For Cs2AgBiCl6 (Fm-3m), the mean nearest-neighbour distance depends on the pressure. The search seeks a mean nearest-neighbour distance of 2.84 Å, within 0.01 Å. The calculations use VASP with PBEsol. The possible settings are 0, 1, 2 and 4 GPa. Values between them were not calculated.

At 0 GPa, the first result is 2.87 Å.

The result so far was too high. Since pressure usually brings the atoms closer together, the next run used 1 GPa. It gave 2.84 Å. This is within the tolerance, and the search ended.